Calculations at the LDA level in Quantum ESPRESSO 7.5 were used to locate the pressure at which LaY (WC type) attains a density of 6.30 g/cm³, to within 0.05 g/cm³. Runs can be carried out only at 0, 2, 4 and 8 GPa, with no intermediate settings.

We began at 0 GPa, which yields 6.02 g/cm³. It is known that pressure raises the density. As the value reached so far is too low, the search moves to the side this points to, where 4 GPa gives 6.60 g/cm³. The linear estimate based on the last two runs is about 1.9 GPa, and the closest setting that can be used, 2 GPa, gives 6.32 g/cm³. This agrees with the target of 6.30 g/cm³ within the tolerance, and the search therefore ends here.

Each of the runs mentioned above appears in the table below, which preserves the order of execution.

```
pressure (GPa)  density (g/cm³)
0                          6.02
4                          6.60
2                          6.32
```